To find out which biaxial strain in the (0001) plane gives LiTa2AgO6 (R3) a volume per atom of 11.868 Å³, within 0.020 Å³, we carry out a series of PBE calculations in Quantum ESPRESSO. Calculations are available only at the following settings: -3, -2, -1 and 0 %.

At -2 %, the first run gives 11.567 Å³. The value so far is too low. Since stretching a crystal usually gives it more volume, the next setting to try is 0 %, which gives 11.873 Å³. Since this agrees with 11.868 Å³ within the tolerance, the search is complete after two runs. Interpolated between the runs, the setting for exactly 11.868 Å³ is about -0.03 %.